# Selecting from crystals of space group Cmmm by maximum zone-centre phonon frequency without LO shift

We searched 11 crystals of space group Cmmm for a maximum zone-centre phonon frequency without LO shift of 122.4 cm⁻¹ within 30.0 cm⁻¹, calculating one candidate at a time with PBE in VASP.

The mean nearest-neighbour distance of each candidate is known from earlier calculations and listed below.

<table>
<tr><th>candidate</th><th>mean nearest-neighbour distance (Å)</th></tr>
<tr><td>CoAg</td><td>2.662</td></tr>
<tr><td>ZnGeO2</td><td>2.006</td></tr>
<tr><td>NiAg3</td><td>2.821</td></tr>
<tr><td>NbBiO4</td><td>2.052</td></tr>
<tr><td>In3Sn</td><td>3.355</td></tr>
<tr><td>NbSi</td><td>2.599</td></tr>
<tr><td>SrCaHf2O6</td><td>2.177</td></tr>
<tr><td>Si2GeSnO8</td><td>1.840</td></tr>
<tr><td>Li4BrCl3</td><td>2.597</td></tr>
<tr><td>Ta2O5</td><td>1.949</td></tr>
<tr><td>LiZr2InNi</td><td>2.644</td></tr>
</table>

Among crystals of space group Cmmm, a larger mean nearest-neighbour distance has mostly gone with a lower maximum zone-centre phonon frequency without LO shift in earlier results. The choice follows this.

Starting with NbSi, the maximum zone-centre phonon frequency without LO shift comes out as 394.8 cm⁻¹. Too high. Next is NiAg3, with the larger mean nearest-neighbour distance of 2.821 Å, giving 208.0 cm⁻¹. Above the target, hence In3Sn next, whose mean nearest-neighbour distance of 3.355 Å is larger. Result: 107.3 cm⁻¹. That is within tolerance. This crystal is the one looked for, and the search ends.